Calculations with PET-OMAD-S in UPET, made for one candidate at a time, are to find which of 14 crystals of three elements has a volume per atom of 15.801 Å³, within 0.600 Å³.

The search can draw on the mean atomic mass of each candidate, already known and given in the table below.

```
candidate  structure  mean atomic mass (u)
La2ZnSi         Amm2                    93
KNa3H4         Pm-3m                    14
SiSn8C          Imm2                    99
MoSiO4          Cmmm                    31
LaOs2Si2      I4/mmm                   115
ZrHfSi2         Cmmm                    81
ZrMoO6          Pmm2                    35
Si4GeSn3       Pm-3m                    68
LaOF          P4/nmm                    58
Ti5Se3S           Cm                    56
GePb3O8         Immm                    69
Hf4NbN5         R-3m                    88
B2PN              Cm                    17
Ga2AsN         P-4m2                    57
```

Previous results for crystals of three elements show mean atomic mass and volume per atom rising mostly together, those with a higher mean atomic mass having a larger volume per atom. This guides the selection.

The calculation for the first candidate, Ti5Se3S, yields 17.146 Å³.

Since the value is too high, ZrMoO6 is chosen next for its lower mean atomic mass of 35 u. It yields 15.472 Å³.

The value matches 15.801 Å³ within the tolerance, so this is the crystal sought.